Setting the density of CaGaGeH (P3m1) by biaxial strain in the (0001) plane

For CaGaGeH (P3m1), the biaxial strain in the (0001) plane is sought that brings the density to 4.19 g/cm³, within 0.01 g/cm³, using PBE calculations in VASP 6.6.1. No setting other than -1, 0, +1 and +2 % can be run.

Run one, at 0 %: 4.25 g/cm³. It is known that stretching a crystal usually lowers its density. The value so far is too high, so the search continues with +2 %, which yields 4.13 g/cm³.

Drawing a straight line through the last two points puts the target near +1.0 %. At +1 %, the nearest available setting, the value is 4.19 g/cm³. This matches the target within the tolerance. The search ends here, after three runs.